## Tuning Bi2TeO2 (R3m) to a wanted minimum direct gap by varying the pressure

We want the pressure at which Bi2TeO2 (R3m) has a minimum direct gap of 0.802 eV, give or take 0.005 eV. The runs below use HSE06@PBE in GPAW 26.7.0. Before these calculations, the structures had been relaxed with a different method, rev-vdW-DF2. Only the following settings are available for the runs: 0, 2, 4, 6 and 8 GPa.

A first calculation at 0 GPa comes out at 0.708 eV.

The first run already used the setting at the end of the range, and the value came out too low. That leaves only the settings on one side to try, so the next run was 2 GPa. It gave 0.712 eV.

That step went the right way but not far enough, so the next run is further on, at 6 GPa. It gives 0.769 eV.

Fitting a straight line to the last two runs suggests 8.3 GPa. The closest setting on offer is 8 GPa, and the result is 0.805 eV.

The result is within the tolerance around the target, which ends the search after four runs.